**Adjusting pressure to reach a chosen mean nearest-neighbour distance in Ga3In2As4P (R3m)**

For Ga3In2As4P (R3m), I searched for the pressure that brings the mean nearest-neighbour distance to 2.3967 Å ± 0.0030 Å. All runs used PBEsol in VASP. The available settings are limited to 0, 2, 4 and 6 GPa, and I have no runs at any other value.

Starting point: 0 GPa, result 2.4578 Å.

At this point the result is too high. I know that pressure usually brings the atoms closer together, so the next setting to try is 4 GPa. It gave 2.4149 Å.

A straight line through the last two runs reaches the target at about 5.7 GPa. The nearest available setting is 6 GPa, which gave 2.3973 Å.

The result lies within the tolerance of the target, so no further runs are needed.